This search asks which of 12 crystals that contain aluminium has a formation energy of -1.32 eV/atom, within 0.08 eV/atom. We calculate the formation energy with PBE in CP2K, one candidate at a time.

Each candidate comes with a known mean atomic mass, listed below.

| candidate | structure | mean atomic mass (u) |
|---|---|---|
| AlGaIn2N4 | P3m1 | 47.80 |
| AlGa2As2P | Imm2 | 57.87 |
| AlGaAu | half-Heusler | 97.89 |
| AlGaBP3 | C222_1 | 33.41 |
| AlGaIn4N6 | Cm | 53.34 |
| Cs2Al2SO3 | R-3m | 49.98 |
| AlGa3Sb3As | Amm2 | 84.54 |
| Al5Co2Cu | Pm | 39.54 |
| Al4As2PN | R3m | 37.84 |
| ScTaAl2 | Pmn2_1 | 69.97 |
| Al8CoCuRh2 | Cmmm | 45.35 |
| ScAl3O6 | Cm | 22.19 |

For crystals that contain aluminium, earlier results link a higher mean atomic mass to a higher formation energy in most cases, and the choice of the next candidate follows this trend.

For AlGaIn4N6, the first candidate, the calculation yields -0.22 eV/atom. Too high, so we choose ScAl3O6, whose mean atomic mass is lower at 22.19 u. Its result is -2.88 eV/atom. A linear estimate from the last two results places the target near a mean atomic mass of 40.46 u. The closest remaining candidate is Al5Co2Cu, at 39.54 u, which yields -0.23 eV/atom. A straight line through the last two results puts the target at a mean atomic mass of about 32.40 u. Among the remaining candidates, AlGaBP3 comes nearest (33.41 u), and it gives -0.37 eV/atom. The search ends without a match. The results so far and the rule that guides the search indicate that the wanted crystal should have a mean atomic mass between 22.19 u and 33.41 u, but no untried candidate falls in that range. The closest result is that of AlGaBP3, at -0.37 eV/atom.